### Determination of the share of Pd replaced by Au that gives Pd (fcc) a prescribed mean nearest-neighbour distance

Calculations with PBEsol in VASP 6.6.1 are used to find the share of Pd replaced by Au at which the mean nearest-neighbour distance of Pd (fcc) comes to 2.8904 Å, allowing a deviation of 0.0070 Å. The available settings are restricted to 0, 25, 50, 75 and 100 %, and no intermediate values can be computed.

The initial run is made at 0 %. It gives 2.7385 Å. The search began at a setting at the edge of the range, where the value proved too low. This leaves settings on a single side, of which 50 % comes next. Its result is 2.8101 Å.

The last step went in the right direction but not far enough. The next run, at 75 %, gives 2.8471 Å. The previous step was in the correct direction but insufficient. Continuing to 100 % gives 2.8871 Å. This value lies within the tolerance, so no further runs are needed.